We look for the thickness of a film with (11-20) faces at which the minimum direct gap of AlH3 (R-3c) reaches 4.37 eV, within 0.05 eV, using PBE0@PBE in GPAW. Geometries were relaxed with PBE before the runs reported here. We can run at 4.5, 6.7, 9 and 11.2 Å only.

Starting at 11.2 Å, the calculation yields 3.89 eV. Because the first run already sat at one end of the range and came out too low, the search can only move to one side. With 9 Å, the result is 4.08 eV. The direction was right, so we push on to 4.5 Å, which gives 4.90 eV. The target lies between the results at 4.5 Å and 9 Å, so the next run is at 6.7 Å. It gives 4.36 eV. Since this falls within the tolerance, no further run is needed.